### Tuning the volume per atom of Cr3Se4 (P-1) by biaxial strain in the (001) plane

This section determines, by PBEsol calculations in the unnamed code, the biaxial strain in the (001) plane for which the volume per atom of Cr3Se4 (P-1) is 18.38 Å³, within 0.05 Å³. Calculations can be carried out only at the following settings: -1.5, 0, +1.5 and +3 %.

The first run, at 0 %, gives 17.76 Å³. At this stage the result was too low. It is known that stretching a crystal usually gives it more volume. Accordingly, the search moved to +1.5 %, where the calculated value was 18.07 Å³. Drawing a straight line through the two latest results gives about +3.0 % for the target. The run is made at +3 %, the nearest available setting, and yields 18.36 Å³. This result lies within the tolerance, and the search ended.

The following table gives all runs in order of execution.

```
strain (%),volume per atom (Å³)
0,17.76
1.5,18.07
3,18.36
```